Finding a wanted electron affinity among films that contain selenium

Which of 13 films that contain selenium has an electron affinity of 4.4 eV, within 0.1 eV? We calculate the electron affinity one candidate at a time with r2SCAN in GPAW 26.7.0.

From earlier calculations we already know the mean nearest-neighbour distance of each candidate:

```
candidate          crystal structure    film  mean nearest-neighbour distance (Å)
Na4SeS(101)                   P4/mmm  15.3 Å                               2.8445
PbSe(001)                  rock salt   9.3 Å                               2.9842
SnPb2Te2Se(11-20)              P-3m1   8.9 Å                               2.9119
MgPbTeSe(11-20)                  R3m   4.3 Å                               2.6819
ZnCd2TeSe2(11-20)               P3m1   8.8 Å                               2.5385
BaSe(001)                  rock salt   6.7 Å                               3.2195
GeSnSeS(11-20)                   R3m   4.0 Å                               2.5368
CaSe(001)                  rock salt   8.8 Å                               2.9337
TlSe(101)                     I4/mcm   5.4 Å                               2.7926
HfSiSe(100)                   P4/nmm   7.2 Å                               2.6049
CuGeAsSe(11-20)                  R3m   7.9 Å                               2.3743
MgCdSeS(11-20)                  P3m1   6.3 Å                               2.4558
MgSe(001)                  rock salt  10.9 Å                               2.6777
```

Earlier results give us a hint for films that contain selenium. Those whose mean nearest-neighbour distance is larger mostly have an electron affinity that is smaller, so we pick candidates with that in mind. The search begins with PbSe(001), which gives 3.6 eV. Too low. We move to TlSe(101), whose mean nearest-neighbour distance is smaller at 2.7926 Å, and get 4.4 eV. That matches the target of 4.4 eV, so this is the crystal we were looking for, found after two runs.